The aim is a volume per atom of 15.306 Å³ for HfNbAlC (P-3m1), with a tolerance of 0.020 Å³. The required strain along [0001] under uniaxial stress is located by a series of PET-MAD-S 1.6 calculations in UPET. The settings considered here are restricted to -1.5, 0, +1.5 and +3 %.

At +3 %, a value of 15.633 Å³ is obtained. It is known that stretching a crystal usually gives it more volume. With the current value too high, the calculation was therefore repeated at 0 %, which yielded 15.417 Å³. A linear estimate from the last two runs places the target near -1.5 %. The closest setting available is -1.5 %, and it yields 15.303 Å³. The target is thus reached within the tolerance, and the search was completed after three runs.